Target: a lattice parameter b of 3.32 Å for NaCNO (R3m), to within 0.02 Å. Variable: share of Na replaced by Li. Calculations: PBE, Quantum ESPRESSO. Calculations are available only at 0, 33.3, 66.7 and 100 %.

At 33.3 %, the calculation yields 3.60 Å. Above target, direction unknown. A second run at 0 % gives 3.70 Å.

The change went against the target, so the next setting, 100 %, lies on the other side. It gives 3.31 Å. The deviation from the target 3.32 Å is within the tolerance, so the search stops here. An interpolated estimate of the setting for exactly 3.32 Å is 97.7 %.

Below, each run described above appears in the order it was made.

```
share replaced (%),b (Å)
33.3,3.60
0,3.70
100,3.31
```